There are 8 antimony-doped crystals that contain arsenic to choose from, and the goal is a maximum gap near the Fermi level of 0.875 eV within 0.030 eV. Candidates are calculated in turn with r2SCAN in the unnamed plane-wave code. Here is the change in volume per atom of each candidate, taken from earlier calculations:

```
candidate    crystal structure                      defect  change in volume (%)
Ga2AsP                   P-4m2  Sb-doped, cell of 32 atoms                 1.581
Al2CuAsSe2               I-4m2  Sb-doped, cell of 30 atoms                 1.814
OsAs2                     Pnnm  Sb-doped, cell of 24 atoms                 1.660
Al5In2As4P3                R3m  Sb-doped, cell of 42 atoms                 1.235
Mg2Si2AsP3                  C2  Sb-doped, cell of 64 atoms                 0.793
In2AsP                  Pmn2_1  Sb-doped, cell of 32 atoms                 1.346
GaAs                  wurtzite  Sb-doped, cell of 48 atoms                 1.034
Ga2In2AsP3                Cmm2  Sb-doped, cell of 32 atoms                 1.488
```

For antimony-doped crystals that contain arsenic, earlier results link a larger change in volume per atom to a smaller maximum gap near the Fermi level in most cases. This is used to pick the next candidate. For Sb-doped In2AsP, the first candidate, the result is 0.457 eV. That is too low, so the next pick has a smaller change in volume per atom: Sb-doped GaAs, with 1.034 %. It gives 0.880 eV. Sb-doped GaAs meets the target of 0.875 eV with 0.880 eV, after two runs.